## Selection of a crystal with a required band gap from crystals of three elements

From a set of 12 crystals of three elements, a crystal with a band gap of 2.1 eV (tolerance 0.2 eV) is sought. The calculations are carried out with PBE0 in the unnamed code, for one candidate at a time.

For each candidate, the volume per atom is available from earlier work and appears in the table below.

```
candidate                  volume per atom (Å³)
H4NF (P6_3mc)                              10.1
Cd2TeSe (P-4m2)                            32.0
Cs2SnI6 (Fm-3m)                            46.1
Al2GaP3 (P3m1)                             20.5
Mg3SnO (Pm-3m)                             16.4
LiHS (Ama2)                                15.7
GaGeTe (R-3m)                              28.7
Mg2SO (P3m1)                               16.9
BaZrO3 (cubic perovskite)                  14.7
BaHCl (P4/nmm)                             23.3
Ga3BAs4 (Amm2)                             20.4
MgHgSe2 (P-4m2)                            27.8
```

For crystals of three elements, previous results show a tendency for the band gap to be smaller where the volume per atom is larger. This is used to guide the search.

The first candidate is Mg2SO, whose band gap comes out as 3.4 eV. That is too high, so the next candidate has a larger volume per atom: BaHCl, at 23.3 Å³. It gives 5.1 eV. The result for BaHCl runs against the expected trend, moving away from the target. The volume per atom therefore offers only partial guidance, and the search continues. With the value too high, Cd2TeSe is chosen next for its larger volume per atom of 32.0 Å³. The calculation returns 1.9 eV. This is close enough to the target of 2.1 eV, and the search concludes with this crystal after three runs.